Calculations with LDA in VASP 6.6.1 are used to find a suitable biaxial strain in the (0001) plane for ZrHfN2 (P-6m2). The target is a density of 10.868 g/cm³. The tolerance is 0.030 g/cm³. Calculations are restricted to the settings -1.6, -0.8, 0, +0.8 and +1.6 %.

Run one uses +1.6 %. It yields 10.611 g/cm³.

The current value is too low. It is known that stretching a crystal usually lowers its density. The search therefore moves to 0 %, which gives 10.874 g/cm³.

This value lies within the tolerance. The search is complete after two runs.